The task in this exercise is to find the pressure that brings the density of Ta2Co3Mo3 (Amm2) to 12.027 g/cm³, to within 0.040 g/cm³, using EAM as implemented in LAMMPS 22 Jul 2025. Calculations are available only at the following settings: 0, 3, 6 and 9 GPa.

Starting at 9 GPa, the calculation yields 12.312 g/cm³. So far the result is too high. We know that pressure raises the density. Following that, the next run uses 3 GPa and yields 11.921 g/cm³. The linear estimate from the last two runs is about 4.6 GPa. Taking the nearest setting, 6 GPa, we find 12.120 g/cm³. Both neighbours, 3 GPa and 6 GPa, miss the target of 12.027 g/cm³, although it lies between their results. The nearer is 6 GPa, with 12.120 g/cm³. By linear interpolation, the target would be met at about 4.6 GPa.

Gathered in one place, the runs of this exercise are listed below in the sequence in which they were made.

| pressure (GPa) | density (g/cm³) |
|---|---|
| 9 | 12.312 |
| 3 | 11.921 |
| 6 | 12.120 |